For YCu (CsCl type), we look for the pressure at which the volume per atom equals 20.071 Å³ within 0.040 Å³. Each run uses SCAN in VASP 6.6.1. The setting must come from the list 0, 1, 2, 3 and 4 GPa, as these are the only values at which a run is possible.

We begin at 0 GPa and obtain 20.459 Å³.

So far the value is too high. Given that pressure lowers the volume per atom, the search turns to 2 GPa, where the calculation yields 20.080 Å³. With this value inside the tolerance, the search stops. It takes two runs in all.